For Si3Ge2SnN8 (Pm), we look for the strain along [001] under uniaxial stress that brings the volume per atom to 12.255 Å³, within 0.010 Å³. The runs are done with PET-OMat-S in UPET. Runs can only be done at -2, -1, 0, +1 and +2 %. Nothing in between is available.

We start at 0 % and obtain 12.203 Å³.

The value so far is too low. Since stretching a crystal usually gives it more volume, the next run moves to +1 %, which gives 12.259 Å³. This meets the tolerance, which ends the search after two runs.